Density of states near the Fermi level of Ta2Ni3 (P4/nmm) as a function of thickness of a film with (100) faces

HSE06 calculations in the unnamed code locate the thickness of a film with (100) faces that gives Ta2Ni3 (P4/nmm) a density of states near the Fermi level of 0.588 states/eV per atom, within 0.001 states/eV per atom. The structures are relaxed with r2SCAN first and then used as they are. The setup permits calculations at 4.7, 6.3, 7.8 and 9.4 Å and at no other settings.

Starting at 9.4 Å, the result is 0.539 states/eV per atom. The first run takes the outermost setting and undershoots the target. With settings available on one side only, 7.8 Å comes next and produces 0.585 states/eV per atom.

We need to go further in the same direction and run 4.7 Å, which returns 0.688 states/eV per atom. With the target bracketed by 4.7 Å and 7.8 Å, the next setting is 6.3 Å. It returns 0.587 states/eV per atom. This is close enough to 0.588 states/eV per atom to meet the tolerance, so no further runs follow.